## Which of the films that contain silicon has the wanted ionisation energy

The task is to find which of 11 films that contain silicon has an ionisation energy of 6.7 eV, within 0.1 eV. The ionisation energy is calculated for one candidate at a time, with LDA in SIESTA. Before these calculations, the structures were relaxed with PBEsol, which is not the method used for the values themselves. Each candidate has already had its band gap calculated, and these earlier results are summarised below.

```
candidate          crystal structure                     film  band gap (eV)
Si2GeSn(11-20)                  P3m1          6.1 Å, H-capped           2.01
Si3Ge(11-20)                    P3m1          3.9 Å, H-capped           2.86
Si2N2O(110)                   Cmc2_1                   18.8 Å           3.73
NaSi2N3(110)                  Cmc2_1                   14.3 Å           3.36
CsKSiF6(110)                   F-43m                    9.1 Å           6.82
Si2Ge3Sn(11-20)                 P3m1          8.1 Å, H-capped           1.16
CaAl2Si2(11-20)                P-3m1                    8.3 Å           0.33
Mg2SiSnN4(100)                   I-4                   11.8 Å           0.20
Ca2Si2As3Br3(010)                 Cm                    8.2 Å           1.12
Si2CN4(100)                     Aea2                    8.3 Å           3.46
CaMg3Si2(111)                      –  15 Å, Ca at the surface           0.51
```

Since earlier results for films that contain silicon show that a larger band gap mostly comes with a higher ionisation energy, we choose the next candidate with this in mind.

1. The first candidate is CsKSiF6(110), whose ionisation energy comes out at 8.1 eV.
2. Since the result is above the target, we turn to a crystal with a smaller band gap, namely Si2N2O(110) (3.73 eV). It gives 7.0 eV.
3. Taking the last two results as points on a straight line places the target at a band gap near 2.89 eV. With 2.86 eV, Si3Ge(11-20) is the nearest remaining candidate. It gives 5.7 eV.
4. The linear estimate from the last two results is a band gap of roughly 3.53 eV. Among those left, Si2CN4(100), at 3.46 eV, is nearest, and its calculation gives 6.8 eV.

We have therefore found the crystal in question and can stop here.